I searched for the shear strain between [110] and [001] at which the mean nearest-neighbour distance of NiPt3 (Cu3Au type) comes to 2.693 Å, with a tolerance of 0.004 Å, running optB88-vdW in VASP. Runs are only possible at 0, +2.25, +4.5 and +6.75 %, so I'll stick to those.

I started at +6.75 % and got 2.682 Å.

A run at one limit of the range gave a value that is too low. The search can only move inward from there. Next comes +4.5 %, with a result of 2.703 Å.

Between the neighbouring settings +4.5 % and +6.75 %, the result crosses 2.693 Å, yet both miss the tolerance. The best I have is +4.5 %, at 2.703 Å. If you draw a straight line between the two, it reaches 2.693 Å at about +5.6 %.